The aim is to find the biaxial strain in the (0001) plane at which the band gap of ScGa2InO6 (R3) reaches 2.991 eV, within 0.020 eV. This is determined from PBEsol calculations in VASP 6.6.1. No runs can be made at settings other than -1.5, -0.75, 0, +0.75 and +1.5 %.

The search begins at 0 %, which gives 2.845 eV.
The value is too low. A single run gives no direction, so a second run follows at -1.5 %, giving 2.988 eV.
This meets the target within the tolerance. The search ends after two runs.